The biaxial strain in the (110) plane that gives GeO2 (rutile) a chosen minimum optical phonon frequency

For GeO2 (rutile), the minimum optical phonon frequency depends on biaxial strain in the (110) plane. The aim is a value of 140 cm⁻¹, within 1 cm⁻¹. The calculations are done with PBEsol in Quantum ESPRESSO. The settings at which a calculation may be performed are restricted to -2.25, -1.5, -0.75 and 0 %.

Start at 0 %. The result is 148 cm⁻¹. The first value was too high. It came from a setting at the end of the range. Every other setting lies on the same side. We try -1.5 % and get 131 cm⁻¹. Draw a straight line through the last two results. It meets the target near -0.71 %. The closest setting is -0.75 %, which gives 140 cm⁻¹. The value is close enough to the target. No further runs are needed.